# Which biaxial strain in its plane gives TiS2 (single layer) the ionisation energy I wanted

To find the biaxial strain in its plane that brings the ionisation energy of TiS2 (single layer) to 6.21 eV (within 0.02 eV), I ran a series of r2SCAN calculations in VASP 6.6.1. My runs are limited to 0, +1, +2 and +3 %, with nothing in between.

My first run was at +2 %, which gives 6.31 eV. This is above the target, but one run isn't enough to know where to go, so the second run was at 0 %, giving 6.10 eV. A linear estimate from the last two runs gives roughly +1.0 %, so the next run was at +1 %, the closest I can do, with 6.21 eV. Since this is within the tolerance, I ended the search here.